The aim is to find the thickness of a film with (001) faces at which SiO2 (rutile) has a band gap of 1.969 eV, to within 0.020 eV. Runs are made with PBE in the unnamed code. The calculations are limited to 4, 8.1, 12.1 and 16.2 Å, and no other settings are possible.

A first calculation at 12.1 Å gives 2.447 eV.

Too high. One run alone does not tell which way to move, so a second run follows at 4 Å, giving 1.956 eV.

With this, the target 1.969 eV is met within the tolerance. The search is complete.